For K2PdC2 (P-3m1), which strain along [0001] under uniaxial stress gives a mean nearest-neighbour distance of 2.096 Å, within 0.001 Å? We answer this with calculations in UPET, using PET-MAD-S 1.6. The choice of settings is limited to -1.2, 0, +1.2 and +2.4 %, and no further values can be calculated.

The first run, at 0 %, gives 2.103 Å. So far the result is too high. Given that stretching a crystal usually moves its atoms apart, the setting on the side indicated is −1.2 %, and it yields 2.096 Å. The value lies inside the tolerance, so the search finishes with two runs.